At which strain along [0001] under uniaxial stress does the density of NbB2 (P6/mmm) reach 6.848 g/cm³, within 0.007 g/cm³? We answer this with r2SCAN calculations in the unnamed code. Only the settings -2, -1, 0, +1 and +2 % can be used.

We start at 0 %. The result is 6.866 g/cm³.

The last result is too high, and stretching a crystal usually lowers its density. The next setting is +1 %. It yields 6.832 g/cm³.

No available setting meets the target. The results for the neighbouring settings 0 % and +1 % bracket 6.848 g/cm³, but both lie outside the tolerance. +1 % comes closest, at 6.832 g/cm³. Between the two, a straight line gives about +0.5 %.